### Target elastic constant C11 among crystals of space group I4mm

Which of 14 crystals of space group I4mm has an elastic constant C11 of 78.9 GPa, to within 10.0 GPa? Calculations with PET-OMat-S in UPET, one candidate at a time, answer this. We already have the mean nearest-neighbour distances of all the candidates from earlier work:

```
candidate     mean nearest-neighbour distance (Å)
Fe2CoNi2                                   2.4675
Fe2Co2Ni3                                  2.4797
Ti2V2Si4As3P                               2.5454
InFeMo                                     2.6039
BaNi2SiGe                                  2.5339
BaCuSn3                                    2.8739
InCuSn                                     2.8701
InPdSi                                     2.7191
Fe2Co2Pd3                                  2.5573
ZrHfCrN3                                   2.1432
Nb2VSi5Ge                                  2.6401
CoIrRu                                     2.5936
Fe2Co2Pt3                                  2.5648
HfW2Si3Ge3                                 2.6747
```

Previous results for crystals of space group I4mm point to a trend: a larger mean nearest-neighbour distance mostly comes with a lower elastic constant C11. The search follows this trend. The first candidate is BaNi2SiGe, and its elastic constant C11 comes out as 115.5 GPa. Too high, then, so we look for a larger mean nearest-neighbour distance and pick CoIrRu (2.5936 Å). The result is 504.6 GPa. The result for CoIrRu has moved away from the target, against the rule of thumb, so the mean nearest-neighbour distance is clearly not all that counts. The search continues. Since the value is too high, a crystal with a larger mean nearest-neighbour distance comes next. That is BaCuSn3, at 2.8739 Å, and it yields 61.3 GPa. From a straight line through the last two results, the mean nearest-neighbour distance we want is about 2.8628 Å. The nearest remaining candidate is InCuSn (2.8701 Å), giving 83.5 GPa. This is the crystal in question, found after four runs.